For Pd2Pt3 (R-3m), the share of Pd replaced by Li giving a lattice parameter b of 2.720 Å within 0.003 Å is located with PBEsol calculations in VASP. Runs exist for 0, 25, 50, 75 and 100 % and for no other setting.

The calculation at 25 % comes first and gives 2.734 Å. This exceeds the target, and a single point does not show which way to move. A run at 75 % gives 2.704 Å. From a straight line through the last two results, the target lies at about 48 %. We run at 50 %, the nearest setting available, and obtain 2.718 Å. This is within tolerance of the target, and the search ends.